## Finding a wanted transverse speed of sound among crystals that contain gallium

Among 10 crystals that contain gallium, I look for one with a transverse speed of sound of 2.27 km/s, allowing 0.09 km/s either way. Each candidate is calculated separately with PBE in Quantum ESPRESSO.

I start from the volume per atom of each candidate, known from earlier calculations:

\begin{tabular}{lr}
\hline
candidate & volume per atom (Å³) \\
\hline
AlGaCu2O4 (C2/m) & 10.82 \\
GaIn2As3 (P3m1) & 27.66 \\
AlGaInP3 (Imm2) & 22.64 \\
GaAlAs2 (P3m1) & 23.64 \\
Sc3GaN4 (Pm-3m) & 11.17 \\
AlGa2N3 (P3m1) & 11.41 \\
GaSb (wurtzite) & 29.90 \\
AlGa2Sb3 (I-4m2) & 29.96 \\
AlGaIn2As4 (Pmm2) & 26.44 \\
GaInCdSe4 (I-4) & 28.18 \\
\hline
\end{tabular}

I choose the next candidate using a trend from earlier results: in crystals that contain gallium, a larger volume per atom mostly comes with a lower transverse speed of sound.

I begin the search with AlGa2N3 and obtain a transverse speed of sound of 4.61 km/s.

To bring the value down, I go to a crystal with a larger volume per atom: GaIn2As3 (27.66 Å³). It gives 2.29 km/s.

That matches the target of 2.27 km/s, and I stop after two runs.